We ask at which share of Al replaced by Ga the mean nearest-neighbour distance of Al (fcc) reaches 2.831 Å, within 0.003 Å, and answer with PBEsol calculations in SIESTA 5.4.2. Runs are available at 0, 12.5, 50, 75 and 100 % and at no other setting.

The search begins at 12.5 %, which gives 2.836 Å. Too high so far. Lacking a direction from a single run, we calculate at 75 % and obtain 2.910 Å. The wrong direction, then. A run on the other side, at 0 %, returns 2.829 Å. The value is close enough to the target, so the search concludes after three runs. From an interpolation between the runs, we estimate that 3.6 % gives exactly 2.831 Å.